The task is to pick out, from 8 crystals of space group I-42d that contain tellurium, a crystal whose lattice parameter a is 6.62 Å within 0.01 Å. Each candidate is calculated in turn with PET-OMat-S, using UPET. We already know the mean atomic mass of all the candidates. They are listed here:

| candidate | mean atomic mass (u) |
|---|---|
| LiGaTe2 | 82.97 |
| LiAlTe2 | 72.28 |
| Lu2GeTe | 137.54 |
| GaAgTe2 | 108.20 |
| KGaTe2 | 91.01 |
| AlCuTe2 | 86.43 |
| Tl2GeTe | 152.25 |
| LiInTe2 | 94.24 |

What helps here is that, for crystals of space group I-42d that contain tellurium, earlier results show a higher mean atomic mass mostly going with a larger lattice parameter a. I picked candidates on that basis.

I started with Lu2GeTe, which gave 6.53 Å. The value is too low, so the next choice was Tl2GeTe, whose mean atomic mass is higher at 152.25 u. It came out at 6.62 Å. Since that is close enough to 6.62 Å, this crystal is the one the search was meant to find, and the search ends after two runs.